Finding the biaxial strain in the (0001) plane that gives Ag2O (CdI2 type) a wanted density

Here we search for the biaxial strain in the (0001) plane that gives Ag2O (CdI2 type) a density of 8.84 g/cm³, within 0.02 g/cm³, using PET-MAD-S 1.6 in UPET 0.3.1. The choice is limited to 0, +1.5, +3 and +4.5 %, the only settings at which runs can be made.

We start at 0 % and get 9.06 g/cm³.

The current value is too high. Since stretching a crystal usually lowers its density, we choose +3 %, and the result is 8.84 g/cm³.

This meets the target of 8.84 g/cm³: +3 % gives 8.84 g/cm³, and the search ends after two runs.